At which share of Ga replaced by In does the lattice parameter c of Sc3Al3Ga5BN12 (P31m) come to 10.5124 Å? The tolerance is 0.0200 Å. To answer this, I ran PBEsol calculations in the unnamed plane-wave code. Runs are possible only at the following settings: 0, 40, 60, 80 and 100 %.

The first calculation is at 80 %. The result is 10.5630 Å. So far the value is too high. A single run cannot show the direction. The next run is at 60 %. It gives 10.5210 Å. This value is close enough to 10.5124 Å. No further runs are needed.